The question is at which biaxial strain in the (0001) plane the band gap of Cu3TeS3Cl (R3m) reaches 0.816 eV, within 0.010 eV. I answer it with PBE calculations in VASP 6.6.1. The protocol allows runs at -1.6, -0.8, 0, +0.8 and +1.6 % and at no other settings.

I begin with a run at 0 % and obtain 0.726 eV. This is too low. With only one run, I cannot tell which way to go, so I try +1.6 % next. It gives 0.558 eV. From a straight line through the last two results, I expect the target near -0.86 %. At -0.8 %, the nearest setting I can use, the result is 0.790 eV. The direction was right, but the step too short. At -1.6 %, further on, the result is 0.855 eV. No available setting meets the tolerance. The target of 0.816 eV lies between the results for -1.6 % and -0.8 %, which are neighbouring settings, but neither result is close enough. The closer of the two is -0.8 %, at 0.790 eV. A straight line between the two results reaches 0.816 eV at about -1.12 %.